The task is to find a pressure for Ta (bcc). At that pressure, the volume per atom should be 17.48 Å³, within 0.05 Å³. Calculations with PBE in CP2K 2026.2 answer this. The settings at which a calculation may be performed are restricted to 0, 4, 8 and 12 GPa.

The search begins at 0 GPa. There the value is 18.18 Å³. So far the result was too high. It is known that pressure lowers the volume per atom. That pointed to 4 GPa as the next setting. The run gave 17.81 Å³. Draw a straight line through the last two results. It meets the target near 7.6 GPa. The closest setting is 8 GPa, which gives 17.48 Å³. The target is 17.48 Å³, and this is within the tolerance. We stop here.